### Finding the strain along [0001] under uniaxial stress that gives Hg5Se4S (R3m) a chosen uniaxial stress

The goal is the strain along [0001] under uniaxial stress at which Hg5Se4S (R3m) has a uniaxial stress of −1.2 GPa, to within 0.1 GPa. Each run uses PBEsol in Quantum ESPRESSO. Calculations can be done for -2, -1, +1 and +2 % and for no other setting.

The first run, at −1 %, gives −0.6 GPa.

The result is too high, and more stretching needs more tensile stress. So −2 % is the next setting. It yields −1.2 GPa. That is within the tolerance, so no further run is needed. Total: two runs.